At which share of S replaced by Se does the Young's modulus of Mg3ZnS4 (Pm-3m) reach 86.4 GPa, within 0.8 GPa? Calculations with SevenNet-l3i5 in SevenNet 0.13.0 answer this. Runs could be performed at 0, 25, 50, 75 and 100 % and at no other settings.

At 50 %, the first run yields 95.9 GPa. With the result too high and no direction yet known, a second run is made at 0 %, giving 102.2 GPa. Going the other way to 100 % gives 86.2 GPa, since the last step led away from the target. That result is within the tolerance, and no further runs were needed. Between the runs, interpolation gives about 99.0 % as the point where 86.4 GPa is reached exactly.